My goal was a mean nearest-neighbour distance of 2.447 Å for Fe5Co4Pt (P4/mmm), within 0.001 Å, by adjusting the strain along [001] under uniaxial stress. I did the calculations in VASP 6.6.1 at the PBEsol level. Runs are possible only at 0, +1.2, +2.4 and +3.6 %.

I began with 0 %, which gave 2.438 Å. The last result was too low, and since stretching a crystal usually moves its atoms apart, +2.4 % was the sensible next setting. That run gave 2.444 Å. A linear estimate from the two latest runs gives about +3.6 %. The nearest available setting is +3.6 %, and there the result was 2.447 Å. That falls within the tolerance, so I did not need further runs. It took three runs in all.